The task is to find, among 11 crystals of space group Cm that contain nitrogen, one whose minimum direct gap is 1.795 eV to within 0.090 eV. Each candidate is calculated separately with PBE in CP2K 2026.2. The crystal structures were relaxed beforehand with PBEsol.

The mean atomic mass of every candidate is already known and is listed below.

| candidate | mean atomic mass (u) |
|---|---|
| ScIn3N4 | 55.68 |
| Ga2AsN | 57.09 |
| ScAl3N4 | 22.74 |
| Y3ScSi6N8O6 | 28.68 |
| Sc3AlGaN5 | 30.16 |
| YScInN3 | 48.45 |
| GaInBN3 | 39.56 |
| B2PN | 16.65 |
| AlGa5N6 | 38.30 |
| YGa5N6 | 43.46 |
| YScAlN3 | 33.81 |

Among crystals of space group Cm that contain nitrogen, a higher mean atomic mass mostly goes with a smaller minimum direct gap, according to earlier results. We use this to choose the next candidate.

The first candidate is Ga2AsN, with a minimum direct gap of 0.428 eV.

Since the value is too low, we choose AlGa5N6, whose mean atomic mass is lower, at 38.30 u. Its result is 2.243 eV.

A straight line through the last two results puts the target at a mean atomic mass of about 42.94 u. Among the remaining candidates, YGa5N6 comes nearest, with 43.46 u, and gives 1.817 eV.

Its value matches the target of 1.795 eV within the tolerance, and the search stops after three runs.